Which of these 9 crystals that contain indium reaches a maximum zone-centre phonon frequency without LO shift of 578.55 cm⁻¹ (within 10.00 cm⁻¹)? We check one candidate after another with LDA calculations in SIESTA 5.4.2. The table below lists the bulk modulus for each candidate, as found in earlier calculations.

| candidate | structure | bulk modulus (GPa) |
|---|---|---|
| InAgO2 | R-3m | 136 |
| ScInN2 | P3m1 | 143 |
| In4As2PN | Cm | 70 |
| In4Sb3P | P-43m | 52 |
| In3AuP2Te2 | P-4m2 | 63 |
| In2SeS | P-6m2 | 35 |
| LiInTe2 | P3m1 | 27 |
| GaIn2Sb2As | Imm2 | 53 |
| GaInS2 | P6_3mc | 41 |

The choice is guided by a trend seen in earlier results for crystals that contain indium: the ones with a higher bulk modulus mostly have a higher maximum zone-centre phonon frequency without LO shift.

We start with GaIn2Sb2As, which gives 224.92 cm⁻¹.

Too low, so the next candidate should have a higher bulk modulus. We take ScInN2 (143 GPa) and get 571.77 cm⁻¹.

ScInN2 meets the target with 571.77 cm⁻¹, close enough to 578.55 cm⁻¹. That took two runs.